# Finding a crystal with a set formation energy among crystals of space group Pmc2_1

To find which of 13 crystals of space group Pmc2_1 reaches a formation energy of -0.6036 eV/atom within 0.0600 eV/atom, we ran PBE calculations in SIESTA, one candidate at a time.

The table below gives the known mean atomic mass of each candidate.

| candidate | mean atomic mass (u) |
|---|---|
| Pt2SiSn | 134.2 |
| Ti2NiPdSi2 | 52.8 |
| ZrTiO4 | 33.8 |
| Pt2SiGe | 122.7 |
| CoAgSi2 | 55.7 |
| NiPtSi2 | 77.5 |
| HfTiB2 | 62.0 |
| Pt2SiPb | 156.4 |
| Cd2TeSe | 107.8 |
| TiPtSi2 | 74.8 |
| Ti2GaSi | 48.4 |
| MgZnSnO4 | 38.9 |
| YHfCoNi | 96.3 |

Earlier results for crystals of space group Pmc2_1 showed that those with a higher mean atomic mass mostly have a higher formation energy. This guided the choice of candidates. A first calculation for YHfCoNi gave -0.2829 eV/atom. Since the result was too high, we chose NiPtSi2, with a lower mean atomic mass (77.5 u). Its result was -0.5502 eV/atom. This was the crystal we were looking for, so the search ended after two runs.